For SiO2 (P3_121), which pressure gives a minimum direct gap of 6.303 eV? A result within 0.020 eV counts. We find out with PBEsol+D3(BJ) in SIESTA 5.4.2. Only a fixed set of settings can be run: 0, 3, 6, 9 and 12 GPa.

At 0 GPa, the first run gives 6.133 eV.

Since the first setting was at the end of the list and gave a value that is too low, the remaining settings all lie on one side. We take 6 GPa. The result is 6.300 eV.

That is within the tolerance, so the search stops here.